This entry records a search for the thickness of a hydrogen-capped film with (111) faces that brings the ionisation energy of C (diamond) to 3.560 eV, with a tolerance of 0.020 eV. Each run uses PBEsol in GPAW. Calculations are available only at 6.2, 10.3, 14.4 and 18.5 Å.

At 18.5 Å, the first calculation gives 3.418 eV.

A value below the target from the first run, taken at an end of the range, leaves only one direction open. Next in that direction is 10.3 Å, with a result of 3.572 eV. As this is within the tolerance around the target, the search ends.